### Finding the share of As replaced by C that sets the lattice parameter c of Ga3InSbAs3 (Cm)

At which share of As replaced by C does the lattice parameter c of Ga3InSbAs3 (Cm) reach 7.33 Å, within 0.01 Å? Calculations with PET-OMat-S in UPET answer this. The available settings are 0, 5.56, 8.33 and 16.67 %, and no others.

First run: 5.56 %. Result: 7.27 Å. This is too low. One run does not show which way to go. So a second run is made at 16.67 %. It gives 7.18 Å. That step went the wrong way. A run at 0 %, on the other side, gives 7.33 Å. This is within the tolerance of the target value. We stop here after three runs.